The question was at which biaxial strain in its plane the band gap of WS2 (single layer) reaches 1.51 eV, within 0.04 eV. We answered it with PBEsol calculations in GPAW. Only the settings 0, +1, +2 and +4 % were available for the runs.

A first run was made at 0 % and gave 1.94 eV. After the first run at the end of the range gave too high a value, the only settings left were on one side of it. We ran +2 % next. The result was 1.53 eV. The value was within the tolerance, so we stopped after two runs.